Choosing the biaxial strain in the (0001) plane for Pd6Si2Ge (P-6) to reach a set in-plane stress

This search looks for the biaxial strain in the (0001) plane that brings the in-plane stress of Pd6Si2Ge (P-6) to −1.97 GPa, with a tolerance of 0.40 GPa, using PBE calculations run in VASP 6.6.1. Only the settings -3, -1.5, +1.5 and +3 % were available for the runs.

We begin at −3 %, which yields −4.68 GPa.

Because more stretching needs more tensile stress, a result that is too low tells us which side of the range to try next. We therefore choose −1.5 % and obtain −2.24 GPa.

This is within the tolerance, and the search ends with two runs in total.